The question is which of 10 crystals that contain indium has a bulk modulus of 72 GPa, within 5 GPa. Candidates were calculated one after another with SevenNet-l3i5 using SevenNet 0.13.0. The formation energy of each candidate, as known from earlier calculations, is listed in the following table.

| candidate | structure | formation energy (eV/atom) |
|---|---|---|
| ScIn3O6 | R3 | −2.0421 |
| Al3GaIn2Sb3As3 | Cm | −0.2346 |
| In7As3P4 | R3m | −0.2246 |
| Al3Ga2InSb6 | Cm | −0.1477 |
| Sc2GaInN4 | Cmmm | −0.8786 |
| Al2In4As3N3 | Cm | −0.1094 |
| ScZnInO4 | R3m | −2.1770 |
| GaInSb2 | R3m | −0.1134 |
| NaInS2 | Pna2_1 | −0.8821 |
| Y4AlInN6 | Pmmm | −1.1787 |

The selection was guided by earlier results for crystals that contain indium, in which a higher formation energy is mostly accompanied by a lower bulk modulus. The search was begun with GaInSb2, for which 32 GPa was obtained. As the value fell short of the target, Sc2GaInN4, whose formation energy is lower at −0.8786 eV/atom, was calculated next and gave 186 GPa. A straight line through the last two results places the target at a formation energy of about −0.3122 eV/atom. Of the remaining candidates, Al3GaIn2Sb3As3 comes nearest (−0.2346 eV/atom), and it gave 51 GPa. A formation energy between −0.8786 eV/atom and −0.2346 eV/atom was indicated for the wanted crystal by the results obtained so far and by the rule that guided the search. No remaining candidate has a formation energy within that range, and the search was concluded with no crystal found after three runs. The closest value among the crystals examined was 51 GPa, for Al3GaIn2Sb3As3.